The question was at which thickness of a film with (010) faces the work function of TiSi (Cmmm) would reach 3.585 eV, within 0.004 eV. Calculations with PBE in Quantum ESPRESSO were used to answer it. Calculations could be performed at 4.2, 8.4, 12.6 and 16.8 Å, and at these settings alone.

A first run was made at 4.2 Å. It gave 3.664 eV. The first run used the extreme setting at one end of the available range, and its value was already too high. Only settings on one side of it could therefore bring the value down, and the next run used 8.4 Å, which gave 3.601 eV. The value had moved the right way but not far enough. The next run was made further along, at 12.6 Å, and gave 3.587 eV. The result was therefore close enough to the target of 3.585 eV, and no further runs were made.